**Finding the biaxial strain in the (10-10) plane that gives HfSiGe4N8 (R3m) a set volume per atom**

We want the biaxial strain in the (10-10) plane at which the volume per atom of HfSiGe4N8 (R3m) reaches 10.47 Å³, within 0.02 Å³. PBEsol calculations in Quantum ESPRESSO answer this. We restrict the search to the settings we can compute, which are -1.6, -0.8, 0, +0.8 and +1.6 %.

The search starts at 0 %, with a result of 10.26 Å³. Our current result is too low. Because stretching a crystal usually gives it more volume, we choose +1.6 % next. That run gives 10.47 Å³. Target met: +1.6 % yields 10.47 Å³. This takes two runs.